# Which of the crystals that contain silicon reaches the wanted density

Target: a density of 6.204 g/cm³ ± 0.200 g/cm³, among 15 crystals that contain silicon. Each density is calculated individually with PBE in VASP. For all candidates, the mean atomic mass is known in advance:

```
candidate	mean atomic mass (u)
SiC (Pm)	20.05
WSi4C (F-43m)	51.37
Zr4Si3 (I-43m)	64.16
Si2As (P4/mbm)	43.70
MoSi4 (Pm-3m)	41.66
Si2Sn (I4/mmm)	58.29
WSi3N (Pm-3m)	56.42
Si2As (antifluorite)	43.70
Mg6CuSi (Amm2)	29.68
SrMg6Si (Amm2)	32.69
Si5Te (P4/mmm)	44.67
WSiGe4 (F-43m)	83.74
SiP7 (P-3m1)	30.61
Nb3Si2O (P6_3/mmc)	58.48
MoSi2 (P6_222)	50.71
```

In earlier results for crystals that contain silicon, the density is mostly higher where the mean atomic mass is higher. The search relies on this within these crystals.

We start with Mg6CuSi. Its density comes out as 2.538 g/cm³.

The value falls short. Nb3Si2O, with a higher mean atomic mass of 58.48 u, is tried next and gives 6.791 g/cm³.

A straight line through the last two results puts the target at a mean atomic mass of about 54.51 u. Of the remaining candidates, WSi3N comes nearest (56.42 u) and gives 7.592 g/cm³.

Contrary to the rule of thumb, WSi3N moved the result away from the target. The mean atomic mass alone does not decide. Since the value is too high, we choose Si5Te, whose mean atomic mass is lower at 44.67 u. The result is 4.105 g/cm³.

A linear estimate from the last two results points to a mean atomic mass near 51.74 u. The closest remaining candidate is WSi4C, at 51.37 u, with a result of 6.541 g/cm³.

The last two results, on a straight line, reach the target at a mean atomic mass of about 50.44 u. We take MoSi2 (50.71 u), the nearest remaining, and get 6.219 g/cm³.

With this result, the sought crystal is found and the search is complete.